Exercise: the mean nearest-neighbour distance of Na2HgGeO4 (Pmm2) as a function of the pressure

For Na2HgGeO4 (Pmm2), we look for the pressure at which the mean nearest-neighbour distance comes to 2.110 Å, allowing a deviation of 0.001 Å. Each run uses SevenNet-0+D3(BJ) in SevenNet. Calculations are available only at the following settings: 0, 1.5, 3 and 4.5 GPa.

A first calculation at 1.5 GPa returns 2.117 Å.

So far the result is too high. We know that pressure usually brings the atoms closer together. Following that, the next run uses 3 GPa and yields 2.110 Å.

Here the result meets the target within the tolerance, and the search is complete after two runs.